Using r2SCAN in the unnamed code, we calculate the minimum direct gap of one candidate after another from 11 crystals of three elements until one comes within 0.070 eV of 1.065 eV. The table below lists the mean nearest-neighbour distance of each candidate, taken from earlier calculations.

<table>
<tr><th>candidate</th><th>mean nearest-neighbour distance (Å)</th></tr>
<tr><td>Zn3Te2S (P3m1)</td><td>2.488</td></tr>
<tr><td>AlGaO3 (R3)</td><td>1.875</td></tr>
<tr><td>BaNiF6 (R-3m)</td><td>1.904</td></tr>
<tr><td>AlGa4Sb5 (I-4m2)</td><td>2.659</td></tr>
<tr><td>ZrSnO3 (P4mm)</td><td>2.092</td></tr>
<tr><td>Mg4Cd3O7 (R-3m)</td><td>2.202</td></tr>
<tr><td>Ba4CaO5 (I4/m)</td><td>2.567</td></tr>
<tr><td>Sc4InN5 (R-3m)</td><td>2.256</td></tr>
<tr><td>Zn6TeSe5 (P3m1)</td><td>2.468</td></tr>
<tr><td>GaInN2 (P-3m1)</td><td>2.071</td></tr>
<tr><td>ZnIn2O4 (spinel)</td><td>2.069</td></tr>
</table>

Among crystals of three elements, a larger mean nearest-neighbour distance has mostly gone together with a smaller minimum direct gap in earlier results, and this is used to choose among the candidates. First, BaNiF6 is calculated, giving 2.219 eV. The result is above the target. We therefore move to a larger mean nearest-neighbour distance and take ZrSnO3 (2.092 Å), which gives 2.439 eV. The result for ZrSnO3 runs against the expected tendency and moves away from the target. Other things besides mean nearest-neighbour distance must play a part, so the search continues. As the result lies above the target, the next choice is Zn6TeSe5, with a larger mean nearest-neighbour distance of 2.468 Å. It gives 0.997 eV. This is the crystal that was sought, so the search stops after three runs.